A bulk modulus of 61.9 GPa is wanted, within 3.0 GPa. The candidates are 13 crystals that contain cadmium. Each is calculated in turn, with PBEsol in VASP 6.6.1. The formation energy of each candidate is known from earlier calculations. The values are listed below.

```
candidate	structure	formation energy (eV/atom)
ZnCdSn2O4	P4/mmm	-0.94
MgCd5Te4Se2	P3m1	-0.50
CdSnO3	R-3	-1.52
YInCd2O5	P6_3/mmc	-1.92
MgAl4CdS8	F-43m	-1.12
Zn3CdSe2S2	Cmm2	-0.68
CdHg3TeS3	P3m1	-0.24
CdS	rock salt	-0.54
GaCd2AgS4	I-42m	-0.57
CdHg2SeS2	Cmc2_1	-0.31
NaCd3	Cu3Au type	-0.03
Be3CdTe4	Cm	-0.29
CdS	wurtzite	-0.62
```

The choice is guided by earlier results for crystals that contain cadmium. In these, a higher formation energy mostly went with a lower bulk modulus. The first choice is Be3CdTe4, with a result of 53.5 GPa. The result is too low. A lower formation energy is therefore sought. MgCd5Te4Se2 is chosen (-0.50 eV/atom), and it gives 43.2 GPa. The result for MgCd5Te4Se2 moved away from the target. This goes against the rule of thumb. So the formation energy is not all that counts. The search is continued. The next candidate, Zn3CdSe2S2, has a lower formation energy, namely -0.68 eV/atom, since the last result was too low. Its value is 67.5 GPa. A linear estimate points to a formation energy of about -0.64 eV/atom. Among the remaining crystals, CdS (wurtzite) is closest (-0.62 eV/atom). For it, 61.6 GPa is found. With this crystal, the search is complete after four runs.